## Finding the pressure that gives Ga2InBN4 (P3m1) a chosen minimum direct gap

For Ga2InBN4 (P3m1), the minimum direct gap should reach 1.67 eV, within 0.01 eV. The pressure needed is found with LAK in VASP. All structures had first been relaxed, using r2SCAN. Calculations are available only at 0, 4, 8 and 12 GPa.

The search starts at 0 GPa, which gives 1.53 eV. Too low at the end of the range: the first run leaves only one side to search. Running 4 GPa next gives 1.58 eV. By a straight line through the last two points the target lies at about 11.2 GPa. The run at 12 GPa, nearest to it, gives 1.67 eV. That is close enough to 1.67 eV. The search needed three runs in all.